**Pressure as a control on the mean nearest-neighbour distance of Cs2SnCl6 (Fm-3m)**

Using r2SCAN in the unnamed plane-wave code, we look for the pressure that brings the mean nearest-neighbour distance of Cs2SnCl6 (Fm-3m) to 2.735 Å, within 0.002 Å. We restrict the search to 0, 0.5, 1 and 2 GPa, since these are the only settings at which a run is possible.

We begin at 2 GPa, which gives 2.694 Å.

So far the result is too low. We know that pressure usually brings the atoms closer together. This points us to 1 GPa, and the run there gives 2.710 Å.

If we draw a straight line through the last two results, it hits the target near -0.56 GPa. At 0 GPa, the nearest setting, we obtain 2.734 Å.

This result meets the target within the tolerance, and the search ends.

We now collect the runs above in one table, keeping the order in which they ran.

| pressure (GPa) | mean nearest-neighbour distance (Å) |
|---|---|
| 2 | 2.694 |
| 1 | 2.710 |
| 0 | 2.734 |